Calculations with PBE in Quantum ESPRESSO are used to find which of 13 films that contain niobium has a work function of 3.452 eV. Candidates are taken one by one, and a deviation of up to 0.050 eV is accepted.

Earlier calculations give the mean nearest-neighbour distance for each candidate, as listed below.

```
candidate         crystal structure                     film  mean nearest-neighbour distance (Å)
Nb3B2(100)                   P4/mbm                    9.3 Å                                 2.17
Ti2NbCN2(10-10)               P-3m1                    7.9 Å                                 2.03
TiNbMo2(001)                      –  10 Å, Nb at the surface                                 2.62
NbAs2(010)                     C2/m                    3.4 Å                                 2.46
TiNbSi2Ge2(100)                  C2                    6.5 Å                                 2.59
Hf3TiNb2N6(100)                C2/m                    6.7 Å                                 2.16
Ta2NbSi3Ge3(001)                 C2                   13.4 Å                                 2.60
NbW2Mo(010)                    Imm2                    6.8 Å                                 2.72
HfNbO4(101)                  P4/mmm                    5.8 Å                                 2.11
NbW2(010)                      Fmmm                    4.5 Å                                 2.64
NbMnN(110)                   I4_1md                    6.0 Å                                 1.93
Hf3NbN4(100)                   C2/m                   15.5 Å                                 2.18
TaNbRu2(110)                 P4/mmm                    8.7 Å                                 2.65
```

In films that contain niobium, as earlier results show, the work function mostly rises with the mean nearest-neighbour distance: a larger mean nearest-neighbour distance goes with a larger work function. This guides the search.

For a start, NbW2(010) is taken. Its work function is 4.537 eV. Since the value is too high, Hf3NbN4(100) is chosen next for its smaller mean nearest-neighbour distance, 2.18 Å. It gives 4.069 eV. Too high. The search moves to a smaller mean nearest-neighbour distance and takes Ti2NbCN2(10-10) (2.03 Å). Its result is 3.876 eV. The value lies above the target, so the next candidate needs a smaller mean nearest-neighbour distance. NbMnN(110), with 1.93 Å, gives 3.458 eV. This crystal is the one that was looked for, and the search ends after four runs.